Selecting a crystal by minimum direct gap from among films with (010) faces

Among 11 films with (010) faces, we look for one whose minimum direct gap lies within 0.1 eV of 1.9 eV. The calculations use GPAW at the PBE level, one candidate at a time.

The mean nearest-neighbour distance of each candidate is known from earlier calculations and is listed below.

```
candidate	crystal structure	film	mean nearest-neighbour distance (Å)
AlB2N3(010)	Cm	4.0 Å	1.55
Ge5Te3SeS(010)	Cm	8.2 Å	2.63
AlIn4As5(010)	Cm	4.3 Å	2.55
Ge2TeS(010)	Cm	16.1 Å	2.53
Zn2BeTeS2(010)	Imm2	7.8 Å	2.28
ZrHf2TiO8(010)	Cmm2	10.2 Å	1.99
Ag2GeS3(010)	Cmc2_1	7.0 Å	2.30
CuAgS(010)	Cmcm	3.4 Å	2.23
YTaO4(010)	C2/c	5.5 Å	1.92
Al2In2BP5(010)	Cm	3.8 Å	2.19
Al2GaIn2As5(010)	Cm	6.3 Å	2.51
```

Earlier results for films with (010) faces show that those with a larger mean nearest-neighbour distance mostly have a smaller minimum direct gap, and this guides the choice of the next candidate.

1. We begin with YTaO4(010), which gives 4.1 eV.
2. The result lies above the target. We therefore move to a larger mean nearest-neighbour distance and try Ge5Te3SeS(010) (2.63 Å), which gives 0.9 eV.
3. From the last two results, a linear estimate places the target at about 2.41 Å in mean nearest-neighbour distance. Among those left, Al2GaIn2As5(010) is nearest, with 2.51 Å, and returns 0.8 eV.
4. The rule of thumb fails for Al2GaIn2As5(010), whose result lies further from the target. The mean nearest-neighbour distance alone does not decide the outcome, and the search carries on. Since the value is too low, Al2In2BP5(010) is tried next because of its smaller mean nearest-neighbour distance of 2.19 Å. Its result is 1.9 eV.

That matches the target within the tolerance, and the search stops.